**Finding the strain along [100] under uniaxial stress that gives Zr3HfO8 (Pmm2) the wanted uniaxial stress**

At which strain along [100] under uniaxial stress does Zr3HfO8 (Pmm2) have a uniaxial stress of 1.3 GPa? We accept a deviation of 0.3 GPa. The calculations use SevenNet-l3i5 in SevenNet. The available settings are -1.5, -0.75, +0.75 and +1.5 %. No other values can be used.

First we calculate at -1.5 %. This gives -2.9 GPa. The value so far is too low. Since more stretching needs more tensile stress, we move to -0.75 %. It gives -1.4 GPa. We draw a straight line through the last two results. It meets the target at about +0.60 %. We run at +0.75 %, the closest setting we have, and get 1.4 GPa. That meets the target of 1.3 GPa. No more runs are needed.